For Hg4Te3Se (R3m), the biaxial strain in the (0001) plane giving a density of 8.052 g/cm³, within 0.020 g/cm³, is located through PBEsol calculations in VASP. Only the following settings are available for runs: -4.5, -3, -1.5 and 0 %.

Starting at 0 % gives 7.906 g/cm³.
Stretching a crystal usually lowers its density. As the value is too low, -3 % is the next setting to try. It gives 8.189 g/cm³.
A linear estimate from the last two runs puts the target at about -1.5 %. The run at -1.5 %, the closest setting, gives 8.047 g/cm³.
The target is met within the tolerance, which ends the search.